The question was at which biaxial strain in the (001) plane the mean nearest-neighbour distance of Si3Ge2Sn (Imm2) would reach 2.4505 Å, within 0.0020 Å, and we answered it with GFN1-xTB calculations in tblite. Only the settings -2.4, -1.2, 0, +1.2 and +2.4 % are admissible for the calculations.

To begin with we ran at -1.2 %, and the result was 2.4604 Å.

Since stretching a crystal usually moves its atoms apart, and our value was too high, we went to -2.4 % next. It came out at 2.4513 Å. This was close enough to 2.4505 Å, so no further runs were needed.